**Which pressure gives LuYAl2O6 (P4/mmm) the lattice parameter c we want?**

The task is to find the pressure at which LuYAl2O6 (P4/mmm) has a lattice parameter c of 7.330 Å, within 0.003 Å, using LAK calculations in VASP. Here the choice is restricted: a run can be set up at 0, 1.5, 3, 4.5 and 6 GPa, but nowhere else.

The search opens at 0 GPa, with a result of 7.380 Å. The result so far is too high, and physics points the way: pressure usually shortens the lattice parameters. Moving accordingly to 3 GPa gives 7.348 Å. Going by a straight line through the last two runs, the target should be near 4.7 GPa. The nearest setting, 4.5 GPa, produces 7.331 Å. That meets the target within the tolerance, so no further runs are needed.